For Pt3TeSe3S2 (single layer), the electron affinity should reach 3.88 eV, within 0.01 eV. The task is to find the biaxial strain in its plane at which this happens. Each run is a PBE0@PBE calculation in GPAW 26.7.0. These calculations start from structures that had already been relaxed with PBEsol. Results can be computed for -2, -1, 0, +1 and +2 %, but not for any other setting.

A first run is made at -1 %. It gives 3.83 eV. This is too low. One result is not enough to tell which way to change the setting. I therefore tried 0 %, which gives 3.88 eV. This value is close enough to 3.88 eV. No further runs are needed.